This search looks for the share of O replaced by N at which TaNbO5 (Pmm2) has a lattice parameter a of 3.8862 Å, within 0.0008 Å. Each run uses SevenNet-0 in SevenNet 0.13.0. Runs are available only at 0, 2.5, 5 and 10 %.

At 10 %, the first run gives 3.8920 Å. The starting setting was the most extreme one available. Its value exceeded the target. Settings on the far side do not exist, so the search moved the other way. With 2.5 %, the value is 3.8810 Å. A linear estimate from the last two runs puts the target near 6.0 %. The closest setting is 5 %, which gives 3.8860 Å. No further runs are needed. The tolerance is met.